The question is which thickness of a hydrogen-capped film with (001) faces gives Si (diamond) an ionisation energy of 5.14 eV, with a tolerance of 0.02 eV. PBEsol calculations in GPAW 26.7.0 settle it. The choice is limited to 5.4, 6.8, 8.2 and 9.5 Å, since calculations are possible at these settings and at no others.

A first run at 5.4 Å yields 5.36 eV.

The opening run, at the extreme setting, gave a value above the target. That leaves settings on a single side, and 8.2 Å came next, with a result of 5.13 eV. This is within the tolerance. The search is complete after two runs.